Suppose we need a longitudinal speed of sound of 5.1 km/s, within 0.1 km/s, and have 12 crystals that contain indium to choose from. Using LDA in CP2K, we calculate the longitudinal speed of sound of one candidate after another.

The table below lists the mean nearest-neighbour distance of every candidate, taken from earlier calculations.

```
candidate	structure	mean nearest-neighbour distance (Å)
GaInS2	P4/mmm	2.68
InBP2	R3m	2.11
Al2GaInSb2As2	Pm	2.51
Al2InAs3	Imm2	2.46
GaIn2BiP2	P3m1	2.49
AlIn3SbAsP2	Cm	2.49
InSb	wurtzite	2.80
GaIn3P4	P-43m	2.43
ZnIn4CdO8	F-43m	2.11
In4AsP3	I-42m	2.54
GaIn2As3	P3m1	2.52
In4SbP3	P-43m	2.58
```

In earlier results for crystals that contain indium, the longitudinal speed of sound mostly falls as the mean nearest-neighbour distance rises, so a larger mean nearest-neighbour distance points to a lower longitudinal speed of sound. This guides our choice. First comes In4SbP3: 4.4 km/s. This lies below the target. A crystal with a smaller mean nearest-neighbour distance comes next, namely GaIn3P4 (2.43 Å), and the result is 5.1 km/s. This crystal meets the target within the tolerance, and the search ends after two runs.